Candidates: 15 crystals of space group P3m1. Target: an estimated Vickers hardness of 8.61 GPa, within 0.20 GPa. Method PET-OMAD-S, code UPET, one candidate per run. Previously calculated bulk modulus for each candidate:

```
candidate   bulk modulus (GPa)
Ga3AsPN                  88.54
In2SbAs                  45.14
Ga4SbAs3                 58.43
Ga3InB2P6                91.48
AlGaIn4As6               55.77
Si7Ge5                   78.12
In6As5P                  55.11
GaB2SbAs2                90.66
In6Sb2AsP3               52.39
Al2BSb2As                65.76
Ga2BAs3                  79.95
Ga6Sb2AsP3               63.76
Al2SbAs                  56.98
Ga6As5P                  65.76
Al6Sb2AsP3               66.57
```

Earlier results for crystals of space group P3m1 show that those with a higher bulk modulus mostly have a higher estimated Vickers hardness. This guides the choice. Run 1 is AlGaIn4As6. Its estimated Vickers hardness is 4.14 GPa. To bring the value up, GaB2SbAs2 is taken next, with a higher bulk modulus of 90.66 GPa. It gives 8.52 GPa. This crystal meets the criterion, so no further candidates are checked.